### Determination of the pressure at which ZrTiO4 (R-3m) reaches a specified band gap

This entry records the search for the pressure at which the band gap of ZrTiO4 (R-3m) reaches 1.72 eV, within 0.01 eV. Each run is an LDA calculation performed in CP2K. The structural parameters on which these values rest were obtained in an earlier relaxation with r2SCAN. Calculations are available only at the following settings: 0, 5, 10 and 20 GPa.

Starting at 5 GPa, the value obtained is 1.70 eV. The result lies below the target. To establish the direction of the trend, a second run is performed at 0 GPa, with the result 1.67 eV.

Linear estimation from the two latest results suggests a setting of about 8.3 GPa. The nearest one available, 10 GPa, returns 1.72 eV. The result is within the tolerance, so no further run is needed. In total, three runs were made.